### Screening germanium vacancies in crystals that contain nitrogen for a target defect formation energy

We search 9 germanium vacancies in crystals that contain nitrogen for a defect formation energy of 5.5 eV, within 0.1 eV, running MACE-MPA-0+D3(BJ) in MACE on a single candidate at each step.

From earlier calculations, the outward shift of the neighbours of every candidate is already known:

\begin{tabular}{lrrr}
\hline
candidate & crystal structure & defect & mean outward shift of neighbours (Å) \\
\hline
Ge3Sn3N8 & R-3m & Ge vacancy (6-fold site), cell of 27 atoms & 0.2 \\
SiGe4SnN8 & R3m & Ge vacancy (4-fold site), cell of 27 atoms & 0.1 \\
Ge3N4 & P31c & Ge vacancy (site 2 of 2), cell of 27 atoms & -0.1 \\
Si3Ge3N8 & P-6 & Ge vacancy, cell of 41 atoms & 0.0 \\
Ge2SiN4 & R3m & Ge vacancy (6-fold site), cell of 27 atoms & 0.1 \\
ZnGeN2 & R3m & Ge vacancy, −0.8\% biaxial strain in the (0001) plane, cell of 27 atoms & 0.3 \\
Si2GeN4 & Pm & Ge vacancy (site 2 of 2), cell of 41 atoms & 0.0 \\
SiGe5N8 & Pm & Ge vacancy (site 3 of 5), cell of 27 atoms & -0.1 \\
SiGeN2O & Cm & Ge vacancy, cell of 29 atoms & 0.0 \\
\hline
\end{tabular}

The search draws on earlier results for germanium vacancies in crystals that contain nitrogen, which show that a larger outward shift of the neighbours mostly comes with a lower defect formation energy.

For the first candidate, the Ge vacancy in Ge3N4, the calculation yields a defect formation energy of 8.5 eV. Since the value is too high, the next choice is the Ge vacancy in SiGe4SnN8, with a larger outward shift of the neighbours of 0.1 Å. The calculation returns 6.6 eV. The last two results suggest, by a linear estimate, an outward shift of the neighbours of about 0.2 Å, so the next candidate is the Ge vacancy in Ge3Sn3N8 (0.2 Å). Its result is 5.5 eV. The search therefore ends with this crystal as the one sought.